Which of 12 crystals of four elements has a formation energy of −1.160 eV/atom, within 0.080 eV/atom? The candidates were calculated one at a time with r2SCAN in the unnamed code to answer this. The following table gives the known mean atomic mass of each candidate.

<table>
<tr><th>candidate</th><th>mean atomic mass (u)</th></tr>
<tr><td>Cd4TeSe2S (P3m1)</td><td>95.91</td></tr>
<tr><td>Sr2NiTeO6 (I4/m)</td><td>45.75</td></tr>
<tr><td>Cs2CuPBr6 (P4/mmm)</td><td>83.98</td></tr>
<tr><td>ZnAlInO4 (Imma)</td><td>38.74</td></tr>
<tr><td>CuPb3Te2Se2 (Pm)</td><td>137.29</td></tr>
<tr><td>TiNbCN (P4/mmm)</td><td>41.70</td></tr>
<tr><td>Cs2Pb2I3Br3 (Pmmm)</td><td>130.06</td></tr>
<tr><td>Hf2TaNbGe4 (Pmmm)</td><td>115.17</td></tr>
<tr><td>GaPb2SbO6 (P4/mmm)</td><td>70.19</td></tr>
<tr><td>NiCuAu2Sn4 (C2/m)</td><td>123.88</td></tr>
<tr><td>GeBiSbSe4 (I-4m2)</td><td>102.75</td></tr>
<tr><td>Zr4Ti4Ag3Au (I4mm)</td><td>89.75</td></tr>
</table>

Earlier results for crystals of four elements show that those with a higher mean atomic mass mostly have a higher formation energy, and this guided the choice of candidates. For Zr4Ti4Ag3Au, the first candidate, the calculated formation energy is −0.144 eV/atom. The value is too high, which points to a crystal with a lower mean atomic mass, and Sr2NiTeO6, whose mean atomic mass is 45.75 u, yields −2.134 eV/atom. Drawing a straight line through the last two points gives a mean atomic mass of roughly 67.29 u for the target, and the nearest remaining candidate, GaPb2SbO6 (70.19 u), yields −1.527 eV/atom. From a straight line through the last two results, the target should lie at a mean atomic mass of about 84.97 u. Among the remaining crystals, Cs2CuPBr6, at 83.98 u, is closest and gives −1.125 eV/atom. This is the crystal the search was looking for, so no further candidates were examined.